# Comparing crystals that contain tungsten against a target maximum zone-centre phonon frequency without LO shift

This brief searches 15 crystals that contain tungsten for one whose maximum zone-centre phonon frequency without LO shift is 153 cm⁻¹, to within 20 cm⁻¹. Each candidate is calculated in turn with MACE-MPA-0, using MACE. Below, the mean nearest-neighbour distance of each candidate is given as found in earlier calculations.

```
candidate   structure  mean nearest-neighbour distance (Å)
BaWSb2         I4/mmm                                 3.01
W2P3            P-6m2                                 2.34
TaWSiC            R3m                                 2.25
Ta2WMoP4         Pmm2                                 2.46
CoPtW2P2       Pmn2_1                                 2.26
Nb3Pd4WSi4         Pm                                 2.48
Ta3Pt5W2       P4/mmm                                 2.79
Co2W2BP        Pmn2_1                                 2.23
Hf2Ti2WN5        Imm2                                 2.17
Ta2WCN2          Amm2                                 2.20
Ta3W3C4          P3m1                                 2.16
WGeSn            C2/m                                 2.75
Ir3WO8           Immm                                 2.00
W2Si3Ge            Cm                                 2.61
WSiC2          Pmn2_1                                 1.91
```

Earlier results indicate that, for crystals that contain tungsten, the maximum zone-centre phonon frequency without LO shift is mostly lower where the mean nearest-neighbour distance is larger. The choice of candidates follows this pattern.

First in line is CoPtW2P2, with a calculated value of 406 cm⁻¹. Too high. A larger mean nearest-neighbour distance should help, so WGeSn (2.75 Å) comes next and yields 219 cm⁻¹. Next comes BaWSb2, whose mean nearest-neighbour distance of 3.01 Å is closest to the linear estimate of 2.92 Å. Its result is 155 cm⁻¹. After three runs, the answer is BaWSb2, whose value of 155 cm⁻¹ agrees with the target of 153 cm⁻¹.